Target: a volume per atom of 23.63 Å³, within 0.01 Å³, for Al4SbAsP2 (Pmm2). Setting varied: strain along [100] under uniaxial stress. Method: PBE in VASP. No setting other than 0, +0.5, +1 and +1.5 % can be run.

Starting at 0 %, the value is 23.61 Å³. The current value is too low, and stretching a crystal usually gives it more volume. This points to +1 % as the next setting. It gives 23.73 Å³. Since the target falls between the values at 0 % and +1 %, the run at +0.5 %, between them, comes next and gives 23.67 Å³. The search ends without a match. The neighbouring settings 0 % and +0.5 % give results on either side of 23.63 Å³, both outside the tolerance. 0 % comes closest, with 23.61 Å³. Linear interpolation puts the target at about +0.17 %.